Selecting from crystals of four elements by net spin moment per atom

We seek a crystal among 11 crystals of four elements with a net spin moment per atom of 0.21 μB, within 0.04 μB. The net spin moment per atom is computed for one candidate at a time. The calculations use vdW-DF-C09 in SIESTA 5.4.2. All structures had been relaxed with PBEsol before this step. The table gives the density of states near the Fermi level for each candidate. These values come from earlier calculations.

```
candidate	DOS within 0.2 eV of the Fermi level (states/eV per atom)
FeRuAs2O6 (R3m)	0.634
RbKCo2O3 (R-3m)	0.502
AlRuBi2O6 (R-3)	0.445
ZnCuSn2O6 (R3)	0.399
MnCoPdPt (P4mm)	0.928
La2ScFeO6 (P4/mmm)	0.397
MgCdCo2O4 (R3m)	0.624
RbKMn2O3 (R-3m)	0.539
HfVSiC (R3m)	0.689
Sr2RuSnO6 (I4/m)	0.486
NbCrSi3C5 (P3m1)	0.340
```

The choice rests on earlier results for crystals of four elements. There, a higher density of states near the Fermi level mostly comes with a larger net spin moment per atom.

NbCrSi3C5 is calculated first. Its net spin moment per atom is 0.14 μB. The result lies below the target. So we move to a higher density of states near the Fermi level. La2ScFeO6, with 0.397 states/eV per atom, gives 0.24 μB. That is the crystal we wanted. The search took two runs.